The aim is to establish, by PBEsol calculations in VASP, the biaxial strain in the (100) plane at which the in-plane stress of PtReTe2S2 (Imm2) equals 0.84 GPa to within 0.20 GPa. The settings that can be calculated are -2, -1, +1 and +2 %. Values in between cannot be run.

A first calculation at +2 % yields 1.49 GPa. With the current result too high, the search moves to +1 %, because more stretching needs more tensile stress. The new value is 0.76 GPa. That is close enough to the target, and the search stops at this point. Interpolation between the runs suggests that 0.84 GPa exactly corresponds to about +1.11 %.